We look for the pressure that brings the lattice parameter a of WPb3O6 (Fm-3m) to 8.4842 Å, allowing a deviation of 0.0060 Å. The runs are PET-OMAD-S calculations carried out in UPET. Here the available settings are 0, 1.5, 3 and 6 GPa, and results exist for no others.

A first calculation at 0 GPa yields 8.5546 Å.

We know that pressure usually shortens the lattice parameters. With the value so far too high, this tells us to continue with 3 GPa, and that run yields 8.4864 Å. Since this lies within the tolerance of the target value, we stop here, having made two runs in total.